### Search over pressure for a target Fermi velocity in Ni (bcc)

Calculations with r2SCAN in VASP are used to find the pressure at which the Fermi velocity of Ni (bcc) equals 3.26 ×10⁵ m/s to within 0.01 ×10⁵ m/s. The crystal structures were relaxed with LDA beforehand. No settings other than 0, 2.5, 5 and 10 GPa can be run.

Starting at 0 GPa, the result is 3.20 ×10⁵ m/s. Setting 2.5 GPa was chosen next. The first run, at the end of the available range, had given a value below the target, which leaves only settings on one side. The run with 2.5 GPa gives 3.23 ×10⁵ m/s. A straight line through the last two runs reaches the target at about 5.0 GPa. The nearest available setting, 5 GPa, gives 3.26 ×10⁵ m/s. The search ends here, since the result is close enough to the target. Total: three runs.